Using r2SCAN in VASP 6.6.1, we calculate the formation energy of Mg3Zn3Cd2S8 (Cmm2) at several values of the share of Zn replaced by Be until it reaches -1.2048 eV/atom, within 0.0010 eV/atom. Calculations are available only at 0, 33.3, 66.7 and 100 %, so the answer has to be chosen from among these settings.

At 0 %, the first run gives a value of -1.1751 eV/atom. We started at one end of the available settings, and the value there is too high. Only the settings on the opposite side can help, so the next run uses 66.7 % and yields -1.2018 eV/atom. We are closer but not yet there, so the next run goes further, to 100 %, and gives -1.2042 eV/atom. This is within the tolerance, so the search ends here after three runs.